## Cs2Sn2I3Br3 (Pmmm): adjusting biaxial strain in the (001) plane to reach a set mean nearest-neighbour distance

To find the biaxial strain in the (001) plane at which the mean nearest-neighbour distance of Cs2Sn2I3Br3 (Pmmm) comes to 3.2299 Å within 0.0030 Å, we ran MACE-MPA-0+D3(BJ) calculations in MACE. Runs were only possible at -1.5, -0.75, 0, +0.75 and +1.5 %.

The search began at -1.5 %. The result was 3.1735 Å. Because stretching a crystal usually moves its atoms apart and the last result was too low, the next setting followed directly: -0.75 %. Its run gave 3.1882 Å. Following a straight line through the last two points, the target should be reached near +1.38 %. We used +1.5 %, the nearest available setting, and obtained 3.2318 Å. It lay within the tolerance, and the search stopped there.